The aim is to find the share of In replaced by B at which InN (wurtzite) has a band gap of 5.2 eV, within 0.3 eV. Method: PBE in GPAW. Before these calculations, each structure was relaxed with PBEsol. The search is limited to 0, 33.3, 66.7, 83.3 and 100 %, as runs at other settings are not possible.

A run at 83.3 % yields 4.4 eV.

This falls short of the target. To find the direction, a second run is made at 100 %. The result is 5.2 eV.

This is within the tolerance of the target, so the search ends.